Biaxial strain in the (0001) plane needed for a chosen volume per atom in BN (P6_3/mmc)

The question is which biaxial strain in the (0001) plane gives BN (P6_3/mmc) a volume per atom of 9.396 Å³, within 0.050 Å³. It was answered by calculations with rVV10 in Quantum ESPRESSO. Bear in mind that we can only look at -2.4, -1.2, 0, +1.2 and +2.4 %, since those are the settings for which runs can be done here.

The search begins at 0 %, which gives 9.144 Å³.

The value so far is too low. Since stretching a crystal usually gives it more volume, the next setting to try is +2.4 %, which gives 9.626 Å³.

A straight line through the last two runs reaches the target at about +1.3 %. The nearest available setting is +1.2 %, which gives 9.382 Å³.

That meets the target within the tolerance, which ends the search after three runs.

The table below lists every run described above, in the order in which they were made.

\begin{tabular}{lr}
\hline
strain (\%) & volume per atom (Å³) \\
\hline
0 & 9.144 \\
2.4 & 9.626 \\
1.2 & 9.382 \\
\hline
\end{tabular}